## Which of the crystals that contain tin has the effective hole mass we want?

The question is which of 10 crystals that contain tin has an effective hole mass of 1.02 mₑ, to within 0.06 mₑ. To answer it, we calculate the effective hole mass candidate by candidate, using rVV10 in Quantum ESPRESSO. Before we start, it helps to look at the band gap of each candidate. These values come from earlier calculations:

```
candidate     structure  band gap (eV)
GeSn3O4            P4mm           0.70
ScGeSnSbSe5        P3m1           0.50
Sn2S3              Pnma           0.49
SnPb5O6              Pm           0.85
Ge2Sn2TeSe2S         Pm           0.44
MgSnS2           P4/nmm           0.56
Hf3SnS8           P-3m1           0.92
GeSnBi4Te8         C2/m           0.40
Sn4TeSeS2            Pm           0.52
ZnSn3O4            P4mm           1.23
```

For crystals that contain tin, a larger band gap mostly goes with a larger effective hole mass, as earlier results show. That helps us decide which candidate to try.

We start with SnPb5O6. Its effective hole mass comes out as 1.75 mₑ. The value is above the target. We move to a smaller band gap and pick GeSnBi4Te8, with 0.40 eV, which gives 0.10 mₑ. A linear estimate based on the last two results points to a band gap of about 0.65 eV. We pick GeSn3O4, whose band gap of 0.70 eV is nearest among the remaining crystals, and get 1.70 mₑ. The linear estimate from the last two results is a band gap of about 0.57 eV. Among those left, MgSnS2 is nearest at 0.56 eV, and its result is 1.14 mₑ. Following a straight line through the two latest results, we want a band gap near 0.53 eV. Sn4TeSeS2, with 0.52 eV, is the closest one left. It gives 0.62 mₑ. Here the search comes to an end without a hit. To see why, look at the range: based on what we have computed and the rule behind the search, the band gap should sit between 0.52 eV and 0.56 eV. Every candidate still left lies outside it. Of the crystals we did compute, MgSnS2 came closest, with 1.14 mₑ.